This search looks for the pressure at which Mg2Sn (antifluorite) has a lattice parameter a of 6.71 Å, within 0.01 Å. Each run uses PBEsol in SIESTA. Runs are available only at 0, 1, 2 and 3 GPa.

The first setting is 0 GPa. It gives 6.75 Å.

So far the result is too high. Because pressure usually shortens the lattice parameters, the search moved to 1 GPa. That run gave 6.71 Å. The value 6.71 Å at 1 GPa lies within the tolerance. The target of 6.71 Å is reached.